### Finding the biaxial strain in the (010) plane at which Zn3Pt3Sn2 (Pmm2) reaches a set density

Question: which biaxial strain in the (010) plane gives Zn3Pt3Sn2 (Pmm2) a density of 12.51 g/cm³, within 0.02 g/cm³? It is answered by runs with PBEsol in GPAW. Results can be obtained for -2, -1, 0, +1 and +2 %, and for no other settings.

Run one is made at 0 % and gives 12.57 g/cm³. Known from physics: stretching a crystal usually lowers its density. With the current value too high, the search moves to +2 % and obtains 12.37 g/cm³. A straight line through the last two runs reaches the target at about +0.6 %. The nearest available setting is +1 %, which gives 12.47 g/cm³. Between the neighbouring settings 0 % and +1 % the result passes the target of 12.51 g/cm³, yet both miss the tolerance. So the search ends without a match. +1 % comes closest with 12.47 g/cm³, and a straight line between the two points gives about +0.6 % for the target.